To find which of 12 crystals that contain silicon reaches a Debye temperature of 302 K, to within 20 K, the candidates go through GFN1-xTB calculations in tblite 0.8.0 one at a time. The following table lists the known mean atomic mass of each candidate.

| candidate | mean atomic mass (u) |
|---|---|
| SiC7 (P3m1) | 14.02 |
| Si7GeSnC7 (P3m1) | 29.50 |
| Si3Ge6Sn5 (R3m) | 79.54 |
| Si5SnN8 (Pm) | 26.51 |
| SiSn (Imm2) | 73.40 |
| Si3Ge4Sn3 (R3m) | 73.09 |
| Si3Ge2SnC2 (Cm) | 46.53 |
| SiGe (Pmma) | 50.36 |
| SiSn (P-6m2) | 73.40 |
| Si3Sn (R-3m) | 50.74 |
| SiGe8Sn (Cm) | 72.78 |
| Si2Sn (I4_1/amd) | 58.29 |

A pattern from earlier results for crystals that contain silicon helps here: those whose mean atomic mass is higher mostly have a Debye temperature that is lower. First up is Si7GeSnC7, which gives 698 K. The result lies above the target. We move to a crystal with a higher mean atomic mass, Si3Sn (50.74 u), and get 353 K. That is too high, so the next candidate should have a higher mean atomic mass: Si2Sn, at 58.29 u. It gives 325 K. The value is above the target, so the next choice is SiGe8Sn, with a higher mean atomic mass of 72.78 u, and it gives 294 K. This crystal meets the target, and the search stops here.